Which of 13 crystals of space group Cmmm that contain nickel has a maximum zone-centre phonon frequency without LO shift of 269.59 cm⁻¹, within 7.00 cm⁻¹? We calculate the maximum zone-centre phonon frequency without LO shift with MACE-MPA-0 in MACE 0.3.16, one candidate at a time. The table below lists the mean atomic mass of each candidate, which is already known.

```
candidate    mean atomic mass (u)
La2AlGa3Ni2                  78.9
Mn2FeNi9                     57.8
MnFeNiPt                     91.1
NiCu7                        62.9
FeCo2Ni                      58.1
Ni5Si3                       47.2
SrCa2Ni3O6                   36.7
In3CoNi2                     86.8
Ni5Pd2Pt                     87.7
Fe7NiPt8                    125.6
MnNi2Pt                      91.9
LiZr2InNi                    72.6
MnNi5Pt2                     92.3
```

For crystals of space group Cmmm that contain nickel, a higher mean atomic mass has mostly gone together with a lower maximum zone-centre phonon frequency without LO shift in earlier results, and this helps us decide which candidate to try.

1. We begin with NiCu7. Its maximum zone-centre phonon frequency without LO shift comes out as 244.80 cm⁻¹.
2. Too low. The next choice is FeCo2Ni, with a lower mean atomic mass of 58.1 u, and it yields 247.89 cm⁻¹.
3. Since the result is below the target, we look for a lower mean atomic mass. Ni5Si3, at 47.2 u, gives 420.31 cm⁻¹.
4. Drawing a straight line through the previous two points, the target should be near a mean atomic mass of 56.7 u. The nearest remaining candidate is Mn2FeNi9, at 57.8 u, which gives 270.39 cm⁻¹.

With a result this close to 269.59 cm⁻¹, this crystal is the answer, found after four runs.